We want to find, among 11 crystals of space group P4/mmm, a crystal with a formation energy of -1.649 eV/atom, allowing 0.100 eV/atom either way. The formation energy is calculated for one candidate after another with SevenNet-l3i5 in SevenNet. Here is the mean nearest-neighbour distance for each candidate, as found in earlier calculations.

\begin{tabular}{lr}
\hline
candidate & mean nearest-neighbour distance (Å) \\
\hline
Sc2V2CuIr & 2.710 \\
NaLaZr2O6 & 2.240 \\
Na4SeS & 2.886 \\
RbLaRu2O6 & 2.150 \\
LaMg2TaO6 & 2.215 \\
CuW & 2.709 \\
Ba3Zr2HfO9 & 2.287 \\
Sr2CaRu3O9 & 2.139 \\
HfTi3N4 & 2.118 \\
AlCuPd2 & 2.656 \\
Sc3TiAl2O9 & 1.975 \\
\hline
\end{tabular}

For crystals of space group P4/mmm, earlier results suggest that a larger mean nearest-neighbour distance usually goes with a higher formation energy. This helps us decide which candidate to try.

To begin, we take HfTi3N4, which gives -1.754 eV/atom.

To bring the value up toward the target, we try RbLaRu2O6, with a larger mean nearest-neighbour distance of 2.150 Å. The result is -1.647 eV/atom.

This lies within the tolerance, so the search ends with this crystal.